Strain along [001] under uniaxial stress as a control on the volume per atom of AlCu (C2/m)

Using MACE-MPA-0 in MACE, we look for the strain along [001] under uniaxial stress that brings the volume per atom of AlCu (C2/m) to 14.130 Å³, allowing a tolerance of 0.020 Å³. Calculations are available only at the following settings: 0, +1.5, +3 and +4.5 %.

A first calculation at +3 % gives a value of 14.249 Å³.

The current value is too high, and the physics offers a clear guide here: stretching a crystal usually gives it more volume. Following this, the search turns to +1.5 %, where the value is 14.142 Å³.

With the result now inside the tolerance, the search ends. It required two runs in all.